# Setting the lattice parameter a of BaSrTiSnO6 (Pmmm) through the choice of pressure

At which pressure does the lattice parameter a of BaSrTiSnO6 (Pmmm) reach 4.076 Å, within 0.003 Å? PBE calculations in VASP answer this. No setting other than 0, 2.5, 5 and 7.5 GPa can be run.

We start at 7.5 GPa and obtain 4.013 Å. The value so far is too low. Since pressure usually shortens the lattice parameters, the next setting is 5 GPa, which gives 4.032 Å. From a straight line through the last two points, the target lies at about −0.8 GPa. At 0 GPa, the nearest available setting, the run gives 4.075 Å. The result is close enough to 4.076 Å, and the search ends here.

All runs described above appear below in the order in which they were carried out.

| pressure (GPa) | a (Å) |
|---|---|
| 7.5 | 4.013 |
| 5 | 4.032 |
| 0 | 4.075 |